### Which of the crystals that contain tellurium has the wanted band gap

Among 13 crystals that contain tellurium, we look for one with a band gap of 2.9 eV, within 0.1 eV. Each candidate is calculated in turn with PBEsol+D3 in GPAW. Each crystal structure had been relaxed with PBEsol beforehand. Each candidate's mean atomic mass is already available, as listed here.

```
candidate      structure  mean atomic mass (u)
MgZnTe2             P3m1                  86.2
CuBiTeO           P4/nmm                 104.0
Cd6Te5Se           P-3m1                 116.0
Be4Te3Se           P-43m                  62.2
Zn2Cd2TeS3          P3m1                  72.4
Mg3Zn2CdTe6         P31m                  90.1
GaAgTeSe              Pm                  96.0
BeTe         zinc blende                  68.3
TeH2O3                P1                  29.6
Mg3Te2Se            P3m1                  67.8
CdHg5Te6              P1                 156.7
CdTe4S            Pmn2_1                 109.1
KLaTe2              R-3m                 108.3
```

For crystals that contain tellurium, previous calculations show a trend: as the mean atomic mass rises, the band gap mostly falls. A higher mean atomic mass therefore suggests a smaller band gap.

1. Starting with Mg3Zn2CdTe6, we obtain a band gap of 1.3 eV.
2. This is too low, so a crystal with a lower mean atomic mass is next: Be4Te3Se, with 62.2 u. It gives 2.9 eV.

This result lies within the tolerance, which identifies the crystal being searched for.